The target is a band gap of 2.77 eV (within 0.02 eV) for MgS (rock salt). Calculations with PBEsol in FLEUR locate the required pressure. The accessible settings are limited to 0, 5, 10 and 15 GPa.

Initially, at 0 GPa, the value is 2.73 eV.

Here the first setting, taken from one end of the range, gave too low a result. Consequently, the search moves to 5 GPa, which gives 2.84 eV. Although the target of 2.77 eV falls between the results for 0 GPa and 5 GPa, neither neighbouring setting is within the tolerance. The nearest result, 2.73 eV, comes from 0 GPa. Interpolating linearly gives an estimate of about 1.8 GPa.